At what share of Ga replaced by Al does GaN (zinc blende) reach a mean nearest-neighbour distance of 1.915 Å, within 0.002 Å? Calculations with PBEsol in the unnamed plane-wave code can answer that, as follows. The set of settings is fixed at 0, 25, 50, 75 and 100 %, and runs outside that set are not possible.

The first run, at 50 %, gives 1.909 Å. This is too low. One run does not show which direction to move in, so the second run is at 0 %, giving 1.948 Å. Going between 0 % and 50 %, where the target must lie, the run at 25 % gives 1.915 Å. That falls within the tolerance around the target, which ends the search.